Which of 15 crystals that contain silicon has a minimum direct gap of 3.860 eV, within 0.200 eV? Candidates are run in turn with TASK in VASP. Structures used here come from an earlier relaxation with HSE06. Values of mean atomic mass, available for all candidates, are given in the following table.

| candidate | mean atomic mass (u) |
|---|---|
| Si2N2O (Cmc2_1) | 20 |
| MgSiAs2 (I-42d) | 51 |
| ZrSiO4 (I4_1/amd) | 31 |
| SiGe5N8 (Pm) | 36 |
| HfSiO4 (I4_1/amd) | 45 |
| BeCdSi2As4 (I-4) | 60 |
| Ru4Si3Ge (R3) | 70 |
| ZnSiAs2 (I-42d) | 61 |
| TiSiO4 (F-43m) | 23 |
| MgSiO3 (Cmcm) | 20 |
| Si3Sn3N8 (C2) | 39 |
| MgSiO3 (R-3) | 20 |
| GaSiO3 (P-31m) | 29 |
| HfSiO4 (F-43m) | 45 |
| ZnCdSi2As4 (I-4) | 67 |

Earlier results for crystals that contain silicon show that those with a higher mean atomic mass mostly have a smaller minimum direct gap. This guides the choice of candidates.

Run 1: ZnSiAs2, 1.977 eV.

The value falls short of the target. Next is MgSiAs2, which has a lower mean atomic mass (51 u). Result: 2.130 eV.

Below target. The next candidate, Si3Sn3N8, has a lower mean atomic mass of 39 u and returns 2.661 eV.

This is too low, so a crystal with a lower mean atomic mass is next: ZrSiO4, with 31 u. It gives 6.225 eV.

Fitting a straight line to the last two results gives a mean atomic mass near 36 u. SiGe5N8, with 36 u, is closest among those left and returns 3.963 eV.

The search ends here with this crystal. Total: five runs.